## A screen of films with (11-20) faces by electron affinity

Which of 13 films with (11-20) faces had an electron affinity of 3.1 eV, within 0.1 eV? The electron affinity was calculated for one candidate at a time with HISS in the unnamed code. The calculations started from structures that had already been relaxed with HSE06. Previous calculations supplied the starting point, namely the band gap of each candidate, listed here.

```
candidate          crystal structure    film  band gap (eV)
Al2Ga3SbP4(11-20)                R3m   5.9 Å            0.9
ZnSiO3(11-20)                    R-3   7.1 Å            5.7
CuScO2(11-20)                   R-3m   8.0 Å            4.0
ZrZnN2(11-20)                   P3m1   9.8 Å            3.7
SrTa2O6(11-20)                 P-31m   5.3 Å            6.7
Zn2Cd2SeS3(11-20)                R3m   6.0 Å            3.3
MgTiO3(11-20)                    R3c   5.1 Å            5.8
Mg2CdHgTe4(11-20)               P3m1   9.2 Å            2.6
InHgPSe(11-20)                   R3m  10.5 Å            1.8
CoAs2O6(11-20)                 P-31m   9.6 Å            4.7
ZnTe(11-20)                   P6_422   5.0 Å            2.1
ZnSe(11-20)                      R3m  10.0 Å            3.3
Pb5Te3Se2(11-20)                R-3m   8.9 Å            1.6
```

Among films with (11-20) faces, a larger band gap had mostly gone together with a smaller electron affinity in earlier results. The search made use of this.

First came MgTiO3(11-20), and its electron affinity turned out to be 2.5 eV. The value was too low, pointing to a smaller band gap. The next candidate, CoAs2O6(11-20) with 4.7 eV, gave 4.6 eV. Joining the last two results with a straight line suggested a band gap near 5.5 eV. ZnSiO3(11-20), at 5.7 eV, was the nearest remaining choice and gave 3.1 eV. That was close enough to 3.1 eV, so this crystal was the one the search had been looking for. It took three runs.